### Screening crystals of two elements for a wanted minimum direct gap

Goal: among 10 crystals of two elements, find one whose minimum direct gap is 2.120 eV, allowing 0.100 eV either way. We run HSE06 in the unnamed code for one candidate at a time.

Earlier calculations give the mean nearest-neighbour distance for each candidate:

| candidate | structure | mean nearest-neighbour distance (Å) |
|---|---|---|
| SnSe2 | I-42d | 2.5411 |
| YS2 | C2/m | 2.5049 |
| BP | wurtzite | 1.9536 |
| SiS2 | I-42d | 2.1358 |
| BN | zinc blende | 1.5572 |
| InP | wurtzite | 2.5533 |
| TiO2 | I4_1/amd | 1.9264 |
| Ga2Ru | Fddd | 2.5541 |
| BaSi2 | Pnma | 2.7260 |
| WO3 | P4/nmm | 1.8068 |

The choice is guided by a trend seen in earlier results for crystals of two elements: the ones with a larger mean nearest-neighbour distance mostly have a smaller minimum direct gap.

1. First up is InP, with a minimum direct gap of 1.438 eV.
2. To bring the value up, we choose a crystal with a smaller mean nearest-neighbour distance, namely YS2 (2.5049 Å). The result is 3.150 eV.
3. To bring the value down, we choose a crystal with a larger mean nearest-neighbour distance, namely SnSe2 (2.5411 Å). The result is 2.323 eV.

The search ends here. From the numbers so far and the rule guiding the search, the crystal we want needs a mean nearest-neighbour distance somewhere between 2.5411 Å and 2.5533 Å. None of the candidates still untested falls in that range, so we are stopping. The best we saw was SnSe2, with 2.323 eV.